The question here is which biaxial strain in the (001) plane gives CoNi2PtSi4 (Pm) a density of 8.062 g/cm³, within 0.020 g/cm³, and we settled it with LDA calculations in VASP. Calculations are available only at -1.2, 0, +1.2 and +2.4 %, so the answer is limited to these settings.

The first run, at -1.2 %, gives 8.262 g/cm³. So far the result is too high. Because stretching a crystal usually lowers its density, the search continued with 0 % and obtained 8.157 g/cm³. A straight line through the last two runs reaches the target at about +1.1 %. The nearest available setting is +1.2 %, which gives 8.056 g/cm³. The target, 8.062 g/cm³, is thus reached within the tolerance after three runs, and the search ends.